**Tuning the film height of MgCdCl4 (single layer) by biaxial strain in its plane**

Problem: find the biaxial strain in its plane at which the film height of MgCdCl4 (single layer) reaches 2.896 Å within 0.005 Å. The film height is calculated with PBEsol in VASP. Runs can be performed at -0.75, 0, +0.75 and +1.5 %, and at no other setting.

At 0 % the calculation yields 2.932 Å. The value exceeds the target, and the direction of the dependence is not yet known. A second run at -0.75 % gives 2.965 Å. Assuming a straight line through the last two results, the target lies near +0.82 %. The run is made at the closest available setting, +0.75 %, and gives 2.899 Å. With this result the target of 2.896 Å is reached within the tolerance, and the search stops.